The aim is to determine the biaxial strain in the (001) plane at which the in-plane stress of Ba2ScNbO6 (P4/mmm) reaches 5.61 GPa to within 0.60 GPa. The question is addressed through calculations with LDA in VASP 6.6.1. Runs were possible at -1.6, -0.8, +0.8 and +1.6 % only, and the discussion below is confined to these settings.

The first calculation, at -1.6 %, gives -6.81 GPa. At +0.8 %, the calculation gives 3.00 GPa. This setting was selected because the preceding value was too low and because more stretching needs more tensile stress. A linear estimate based on the last two runs places the target near +1.44 %. The closest setting that can be used is +1.6 %, and there the result is 5.75 GPa. This is sufficiently close to the target value of 5.61 GPa, and the search ends here.